For VBO3 (R-3c), we search for the biaxial strain in the (0001) plane that yields a strain normal to the plane of 0.54 %, allowing a deviation of 0.10 %. Each trial is a calculation with PBE in Quantum ESPRESSO. Runs can be made at -1, -0.5, +0.5 and +1 %, but not at values in between or beyond these.

The first run, at -1 %, gives 1.06 %. The result up to this point is too high. It is known that a crystal that is stretched in a plane usually gets thinner across it, so the setting has to be shifted accordingly, and with +0.5 % the calculation gives -0.51 %. If the last two results are joined by a straight line, the target falls at about -0.50 %. The closest setting on offer is -0.5 %, which gives 0.53 %. With this result inside the tolerance, the search stops, having taken three runs in total.